### Finding the strain along [001] under uniaxial stress at which NiPdSi2 (Pmn2_1) reaches a target volume per atom

This search varies the strain along [001] under uniaxial stress for NiPdSi2 (Pmn2_1) until its volume per atom comes within 0.004 Å³ of 13.712 Å³. Each run uses PET-OMat-S in UPET. Runs are possible only at 0, +1, +2 and +3 %.

Starting at 0 %, the calculation returns 13.627 Å³.

The value so far is too low. Since stretching a crystal usually gives it more volume, the next run uses +2 %. It gives 13.687 Å³.

A straight line through the last two results puts the target at roughly +2.8 %. At +3 %, the nearest setting available, the value is 13.714 Å³.

This meets the target of 13.712 Å³ within the tolerance, and the search stops.